## Finding the pressure that gives Ru3Mo2 (P-3m1) a chosen density

The question here is at which pressure the density of Ru3Mo2 (P-3m1) reaches 11.938 g/cm³, to within 0.020 g/cm³. We answer it with PBEsol calculations in VASP. The calculations can only be run at the following settings: 0, 2.5, 5 and 10 GPa.

At 5 GPa, the starting point, the calculation yields 11.752 g/cm³.

The result so far is too low. Since pressure raises the density, the next setting should lie on the side that corrects this, so we ran 10 GPa, which gave 11.928 g/cm³. This meets the target within the tolerance, and the search stops here. All together, two runs were made.